The aim of this search is to find the share of In replaced by Ta at which the mean nearest-neighbour distance of In (bcc) reaches 2.861 Å, within 0.005 Å. Each run is an r2SCAN calculation in the unnamed plane-wave code. The set of settings for which runs can be carried out is fixed to 0, 37.5, 50, 87.5 and 100 %.

At 37.5 %, the first calculation gives 2.965 Å.

That is higher than needed. To find out which way to go, a second run is made at 0 %, with the result 3.253 Å.

The last two results define a straight line that reaches the target at about 51 %. Since the closest setting available is 50 %, the next run uses it and gives 2.924 Å.

The last step went the right way but not far enough, so the next run is at 100 %, further on. It gives 2.860 Å.

That is close enough to the target of 2.861 Å, and the search stops after four runs.

If the results are interpolated, the setting for exactly 2.861 Å comes out at about 99.2 %.

For reference, the following table gives each run in sequence, as it was performed.

\begin{tabular}{lr}
\hline
share replaced (\%) & mean nearest-neighbour distance (Å) \\
\hline
37.5 & 2.965 \\
0 & 3.253 \\
50 & 2.924 \\
100 & 2.860 \\
\hline
\end{tabular}